**Pressure as a handle on the mean nearest-neighbour distance of CaGa5 (F-43m)**

At which pressure does the mean nearest-neighbour distance of CaGa5 (F-43m) come to 2.8975 Å, within 0.0020 Å? Calculations with WC in GPAW 26.7.0 answer this. You may choose from 0, 0.5, 1 and 2 GPa, and no other settings are possible.

The search begins at 1 GPa, which gives 2.8909 Å. So far the result is too low, and it is known that pressure usually brings the atoms closer together. The search therefore continues with 0 GPa and obtains 2.9074 Å. Drawing a straight line through the last two results gives an estimate of about 0.60 GPa. We run at 0.5 GPa, the nearest available setting, and get 2.8989 Å. That is close enough to 2.8975 Å to lie within the tolerance, so the search stops after three runs.